**The density of crystals of space group R3 and the search for a target value**

The question is which of 16 crystals of space group R3 reaches a density of 11.11 g/cm³, to within 0.30 g/cm³. Each candidate is calculated in turn using MACE-MPA-0 in MACE.

The candidates and their known mean atomic masses are listed in the table.

| candidate | mean atomic mass (u) |
|---|---|
| Co3RuSi4 | 48.78 |
| BaCo2SbAsO8 | 44.61 |
| MgZn5S6 | 45.30 |
| LiCuBi2S6 | 68.08 |
| Mn2CoSnO6 | 38.35 |
| TiAlBi2O6 | 58.88 |
| Fe4Si3Ge | 47.53 |
| Al3Pt4Ge | 116.74 |
| LaAlBi2O6 | 67.98 |
| Y2GaInO6 | 45.83 |
| Mg2ZrHfO6 | 41.43 |
| Li7NbO6 | 16.96 |
| InCuSn2O6 | 51.18 |
| Al4NiPt3 | 93.98 |
| YAl4In3O12 | 36.66 |
| LuYSc2O6 | 44.98 |

The choice was guided by earlier results for crystals of space group R3, among which those with a higher mean atomic mass mostly also have a higher density.

The first calculation, for Y2GaInO6, gives 5.77 g/cm³.

The value lies below the target. The next candidate, Al4NiPt3, has a higher mean atomic mass of 93.98 u and gives 11.00 g/cm³.

The search stopped here, since this crystal gives the required value within the tolerance.